**Screening films with (111) faces for a chosen work function**

Which of 11 films with (111) faces has a work function of 3.6 eV, within 0.1 eV? The search answers this by calculating one candidate at a time with r2SCAN in VASP 6.6.1. The table shows the mean nearest-neighbour distance for each candidate. These values were obtained in earlier calculations.

| candidate | crystal structure | film | mean nearest-neighbour distance (Å) |
|---|---|---|---|
| Ru(111) | fcc | 10.9 Å | 2.6027 |
| Ba(111) | fcc | 10.7 Å | 4.4717 |
| Al2Cu(111) | antifluorite | 16.5 Å | 2.4675 |
| AgAu3(111) | Cu3Au type | 7.0 Å | 2.9033 |
| IrSi2(111) | fluorite | 16.4 Å | 2.4342 |
| LuGa3(111) | Cu3Au type | 9.6 Å | 2.8692 |
| Al(111) | fcc | 11.7 Å | 2.8210 |
| FeCo3(111) | Cu3Au type | 6.0 Å | 2.4623 |
| TiAl3(111) | Cu3Au type | 4.6 Å | 2.7214 |
| Rh(111) | fcc | 6.6 Å | 2.6416 |
| YSn3(111) | Cu3Au type | 13.4 Å | 3.1423 |

For films with (111) faces, earlier results link mean nearest-neighbour distance and work function. A higher value of one mostly comes with a lower value of the other. The choice of candidates follows this.

Candidate 1 is AgAu3(111), with a work function of 5.0 eV.

This result is too high. A crystal with a larger mean nearest-neighbour distance is therefore next. This is Ba(111), with a mean nearest-neighbour distance of 4.4717 Å. It gives 2.3 eV.

This is below the target. The next crystal is YSn3(111), whose mean nearest-neighbour distance of 3.1423 Å is smaller. It gives 4.0 eV.

The mean nearest-neighbour distance of the wanted crystal is expected between 3.1423 Å and 4.4717 Å. This follows from the results so far and the rule used in the search. No untried candidate falls between these values. The search closes after three runs. The nearest result is that of YSn3(111), at 4.0 eV.